Among 11 crystals that contain magnesium, we look for one whose minimum direct gap equals 1.95 eV within 0.09 eV. GPAW 26.7.0 calculates the minimum direct gap at the HSE06@PBE level for one candidate at a time. A prior PBEsol relaxation fixes the structures used here. The following table gives the mean atomic mass of every candidate.

| candidate | structure | mean atomic mass (u) |
|---|---|---|
| Mg3CdSe2S2 | P3m1 | 51 |
| Mg3Zn2CdS6 | P3m1 | 42 |
| Mg3Cd4Te6Se | Cm | 98 |
| Mg4Ta2O9 | P-3 | 40 |
| Mg4ZnCdO6 | P2/m | 31 |
| MgGeS3 | R-3 | 39 |
| MgCdTe2 | I-42d | 98 |
| MgBeSe2 | R-3m | 48 |
| MgSnB2O6 | R-3 | 26 |
| MgZnGe2O4 | P3m1 | 37 |
| MgNb2O6 | P4_2/mnm | 34 |

Earlier results show a trend within crystals that contain magnesium. A higher mean atomic mass mostly comes with a smaller minimum direct gap, which points to the next candidate.

The search begins with Mg3Zn2CdS6. Its minimum direct gap comes out at 3.01 eV.

Above target. Next comes Mg3CdSe2S2, with a higher mean atomic mass (51 u), and the result is 2.64 eV.

The result exceeds the target. We move to a higher mean atomic mass and take Mg3Cd4Te6Se (98 u), which yields 2.02 eV.

The result lies within the tolerance, so this is the crystal we look for, found after three runs.